The task is to find the biaxial strain in the (100) plane at which the density of AlIn4P5 (Imm2) reaches 4.34 g/cm³, within 0.01 g/cm³, using PBE calculations in GPAW. The available settings were limited to -2.4, -1.6, -0.8 and 0 %.

The first run, at -0.8 %, gives 4.29 g/cm³.
With the value too low, the choice of the next setting follows from the fact that stretching a crystal usually lowers its density. It is -1.6 %, with a result of 4.34 g/cm³.
That result lies close enough to 4.34 g/cm³, so no further run is needed.